**Matching a wanted bulk modulus within crystals that contain gallium**

Among 10 crystals that contain gallium, we search for one whose bulk modulus is 140 GPa within 5 GPa. The candidates are calculated one by one with SevenNet-l3i5, using SevenNet 0.13.0.

The candidates and their formation energy, as known from earlier calculations, are these:

```
candidate,formation energy (eV/atom)
Al3GaCu4O8 (C2/m),-1.8897
Ti3GaO6 (R3),-2.5861
AlGa4SbAsP3 (Cm),-0.3641
Al2Ga4PN5 (P1),-0.5864
Al3Ga2InSb6 (Cm),-0.1477
AlGa3Cu4O8 (C2/m),-1.5140
AlGa2In2As3P2 (Cm),-0.3498
Ga4In2Sb3As2P (Pm),-0.2056
MgGaN (P4/nmm),-0.4294
Sc2AlGaAs4 (Amm2),-0.5664
```

In crystals that contain gallium, as earlier results show, the bulk modulus mostly decreases as the formation energy becomes higher. This served as our guide in the search.

Our first candidate, Sc2AlGaAs4, gives a bulk modulus of 52 GPa.

The last result falls short, so we go to Al3GaCu4O8, where the formation energy is lower (-1.8897 eV/atom). The calculation gives 166 GPa.

A linear estimate from the last two results gives a formation energy of about -1.5879 eV/atom. The closest remaining candidate is AlGa3Cu4O8, at -1.5140 eV/atom. It gives 157 GPa.

The next candidate is chosen with a straight line through the last two results, which meets the target at a formation energy of about -0.8043 eV/atom. This is closest to Al2Ga4PN5 (-0.5864 eV/atom), which gives 141 GPa.

That matches the target of 140 GPa, and the search stops after four runs.